### Finding a match for a given maximum zone-centre phonon frequency without LO shift in crystals of space group I4/mmm

There are 11 crystals of space group I4/mmm. We need one with a maximum zone-centre phonon frequency without LO shift of 216.9 cm⁻¹ within 20.0 cm⁻¹. Each candidate is run separately with PBEsol in GPAW 26.7.0. Earlier calculations give the mean nearest-neighbour distance of each candidate:

| candidate | mean nearest-neighbour distance (Å) |
|---|---|
| TiAu2 | 2.80 |
| Ti3VC4 | 2.12 |
| TlCu2Se2 | 2.62 |
| NbSi2 | 2.67 |
| Ca2PbN2 | 2.26 |
| Zr2HfN3 | 2.25 |
| PdIr2 | 2.66 |
| HfPd2Si2 | 2.46 |
| Hf2Ag | 2.97 |
| VSi2 | 2.55 |
| InAu2 | 2.83 |

Earlier results on crystals of space group I4/mmm are used here. In that group, the maximum zone-centre phonon frequency without LO shift is mostly lower where the mean nearest-neighbour distance is larger.

Start: InAu2, with a maximum zone-centre phonon frequency without LO shift of 150.0 cm⁻¹. Too low, so we look for a smaller mean nearest-neighbour distance. NbSi2 has 2.67 Å. It gives 337.4 cm⁻¹. A linear estimate puts the target at about 2.77 Å in mean nearest-neighbour distance. The nearest candidate left is TiAu2, with 2.80 Å. Result: 226.4 cm⁻¹. This is the crystal that was looked for. The search ends after three runs.